### Tuning the density of PbS (rock salt) by pressure

Calculations with PBE in GPAW were used to determine at which pressure the density of PbS (rock salt) came to 7.562 g/cm³, within 0.030 g/cm³. The calculations were restricted to the settings 0, 1.5, 3 and 4.5 GPa, and no other values were accessible.

The first value obtained, at 3 GPa, was 7.741 g/cm³. The value so far was too high. Since pressure raises the density, the next run used 0 GPa, which gave 7.359 g/cm³. A straight line through the last two runs reached the target at about 1.6 GPa. The nearest available setting was 1.5 GPa, which gave 7.557 g/cm³. The search was therefore finished, having reached 7.562 g/cm³ within the tolerance.